# SrCaHfAlO6 (F-43m): finding the right biaxial strain in the (001) plane for a target volume per atom

So for SrCaHfAlO6 (F-43m), we're looking for the biaxial strain in the (001) plane where the volume per atom comes out at 11.94 Å³, within 0.03 Å³. The runs are MACE-MPA-0, done in MACE. Runs are possible at -4.5, -3, -1.5 and 0 %. That's the full list.

At 0 %, the result is 12.38 Å³. That's our starting point. So far the value is too high. We know that stretching a crystal usually gives it more volume. So the next setting is -1.5 %. It gives 12.16 Å³. Draw a straight line through the last two runs. It hits the target at about -3.0 %. The nearest setting we can use is -3 %. There we get 11.95 Å³. That is within the tolerance. We stop here.